To find the strain along [010] under uniaxial stress at which NiRuWMo (Pmm2) has a Fermi velocity of 3.473 ×10⁵ m/s (within 0.003 ×10⁵ m/s), I ran a series of LDA calculations in FLEUR. The crystal structures had been relaxed with r2SCAN before these calculations. The available settings are limited to -1.6, -0.8, 0, +0.8 and +1.6 %, so the answer has to be taken from among these.

At 0 %, the calculation gives 3.450 ×10⁵ m/s. The value is below the target. Since one point does not indicate the direction, I tried -1.6 % next, which gave 3.369 ×10⁵ m/s. A straight line through the last two runs reaches the target at about +0.45 %. The nearest available setting is +0.8 %, which gave 3.474 ×10⁵ m/s. That is close enough to the target of 3.473 ×10⁵ m/s, and the search concludes after three runs.